Which of 11 crystals that contain tin has a minimum direct gap of 0.517 eV, within 0.080 eV? Each candidate is calculated in turn. The calculations use LDA in GPAW 26.7.0. The structures used here come from an earlier relaxation with rev-vdW-DF2.

The mean atomic mass needs no calculation here. The known values are listed below.

```
candidate           mean atomic mass (u)
Sn2OF2 (C2/m)                       58.3
MgSn3O4 (I4mm)                      55.6
ZnSnO2 (Cm)                         54.0
GeSnS2 (P2_1/m)                     63.9
Ge3SnTe2Se2 (Pm)                    93.7
Sn4SeS3 (Imm2)                      81.2
ZrSnS4 (P-3m1)                      56.4
GeSnSe2 (Pmn2_1)                    87.3
BaSnF4 (P4/nmm)                     55.3
SnBi2Sb2Te7 (P3m1)                 139.4
Ge5Sn3TeSe7 (Pm)                    87.5
```

Earlier results cover crystals that contain tin. In them, a smaller minimum direct gap usually accompanies a higher mean atomic mass. That trend guides which candidate comes next.

ZnSnO2 is calculated first. Its minimum direct gap is 2.012 eV.

That is too high. The next candidate has a higher mean atomic mass. It is Ge5Sn3TeSe7, with a mean atomic mass of 87.5 u. It gives 0.520 eV.

The match is found. The search ends here, after two runs.